To find which of 12 crystals of space group Pnma that contain germanium reaches a formation energy of −0.86 eV/atom within 0.08 eV/atom, the candidates are calculated one by one with PBE+U in VASP 6.6.1.

Values of the volume per atom, known from earlier calculations, are collected below for all candidates.

| candidate | volume per atom (Å³) |
|---|---|
| SrCoGeO4 | 14.5 |
| MgCoGeO4 | 11.3 |
| CaCrGeO4 | 13.9 |
| Nd2EuFeGe2 | 25.9 |
| EuAl2GeSn | 25.4 |
| CaCoGeO4 | 13.3 |
| MgFeGeO4 | 11.7 |
| Gd3NiGe2 | 23.2 |
| VCoGeO4 | 11.8 |
| EuCoGe | 19.0 |
| MnAlGeO4 | 11.8 |
| GdIrGe | 19.4 |

Among crystals of space group Pnma that contain germanium, a larger volume per atom has mostly gone with a higher formation energy in earlier results, and the choice of candidates follows this. The first candidate is SrCoGeO4, with a formation energy of −2.31 eV/atom. The result is too low, so the next candidate should have a larger volume per atom: Gd3NiGe2, at 23.2 Å³, which gives −0.76 eV/atom. With the value too high, GdIrGe follows, having a smaller volume per atom of 19.4 Å³. It gives −0.86 eV/atom. Since the result is close enough to the target of −0.86 eV/atom, this is the crystal sought, found after three runs.